The aim of this search is to find the pressure at which the volume per atom of W2CO (Cc) reaches 10.57 Å³, within 0.01 Å³. The question is answered with PBE calculations in the unnamed code. It should be kept in mind that the runs are restricted to the settings 0, 2, 4 and 6 GPa.

As a starting point, a run at 6 GPa yields 10.50 Å³.

Pressure lowers the volume per atom, as is known from physics. With the current value too low, this fixes the side on which the next setting lies, and 4 GPa was therefore run. Its result was 10.57 Å³.

This result lies close enough to the target, so no further runs are needed.